## Searching sheets that contain selenium for a crystal of given electron affinity

The task is to find which of 12 sheets that contain selenium reaches an electron affinity of 5.3 eV ±0.1 eV. Candidates are run one by one with r2SCAN+rVV10 in VASP 6.6.1. The crystal structures used here were relaxed with PBE+D3(BJ) first. Here are the candidates with their band gap, taken from earlier calculations:

| candidate | form | band gap (eV) |
|---|---|---|
| HfSe2 | 5 layers | 0.678 |
| GeSn2Se6 | single layer | 0.596 |
| GaSe | single layer | 2.506 |
| Bi2Se3 | 3 layers | 0.592 |
| ZrSe2 | 2 layers | 0.557 |
| Bi5SbTe8Se | single layer | 1.053 |
| Mo2Se3S | 2 layers | 1.105 |
| BiSbSe2I2 | 2 layers | 1.626 |
| GeSnSe4 | 2 layers | 0.361 |
| MoSe2 | turned 180°, Se over Mo | 1.214 |
| Pt2SnSe6 | 2 layers | 0.607 |
| Bi2Se2S | parallel, Se over Bi | 0.869 |

For sheets that contain selenium, previous calculations show band gap and electron affinity mostly moving in opposite directions: a larger band gap, a smaller electron affinity. The choice follows from that.

Starting with Mo2Se3S: 4.0 eV.

Too low. A smaller band gap should help, so the next candidate is GeSnSe4, with a band gap of 0.361 eV. It gives 5.7 eV.

A straight line through the last two results puts the target at a band gap of about 0.536 eV. Closest among those left is ZrSe2 (0.557 eV), which gives 5.3 eV.

That is the one, so no further candidates need to be checked.